Problem: at which biaxial strain in the (100) plane does the density of GeO2 (rutile) reach 6.11 g/cm³, within 0.01 g/cm³? Calculations with revPBE+D3(BJ) in Quantum ESPRESSO 7.5 answer this. The set of settings for which results can be obtained is limited to -1, 0, +1 and +2 %.

The search begins at 0 %, where the value is 6.06 g/cm³. The current result is too low. It is known that stretching a crystal usually lowers its density. The search therefore moves to −1 %, which yields 6.11 g/cm³. The result lies within the tolerance, and the search stops here, after two runs.